The question is which of 13 crystals of three elements has an exciton binding energy of 1.16 eV, within 0.08 eV. I calculated the exciton binding energy one candidate at a time with G0W0+BSE in VASP 6.6.1. The structures were relaxed beforehand with HSE06, not with the method used for these values. I collected the energy of the first bright exciton of the candidates from earlier calculations in this table:

```
candidate,first bright exciton (eV)
KNbO3 (P4mm),3.3
NaCdF3 (cubic perovskite),6.2
TiSi3O8 (P3m1),5.5
Si5SnN8 (Pm),4.7
VTlF8 (Amm2),3.6
NbTlF8 (Amm2),3.5
SiC2N4 (Pn-3m),5.2
Li3NbO4 (I-43m),5.3
RbCdF3 (cubic perovskite),6.6
TiGeO4 (I-4),5.9
TaTlF8 (Amm2),3.4
TiSiO4 (F-43m),5.7
Li2SnF6 (P321),8.2
```

Earlier results for crystals of three elements suggest that the exciton binding energy is mostly larger when the energy of the first bright exciton is higher. That guided my choice.

1. First I calculated Li3NbO4 and got 1.33 eV.
2. Since the value is too high, the next choice is SiC2N4, whose energy of the first bright exciton is lower at 5.2 eV. The result is 2.06 eV.
3. That result for SiC2N4 goes against the trend, so the energy of the first bright exciton alone doesn't decide it. I continued from this point. With the value too high, the next candidate is NbTlF8, with a lower energy of the first bright exciton (3.5 eV). It yields 1.18 eV.

That matches 1.16 eV, so this is the crystal I was after, found in three runs.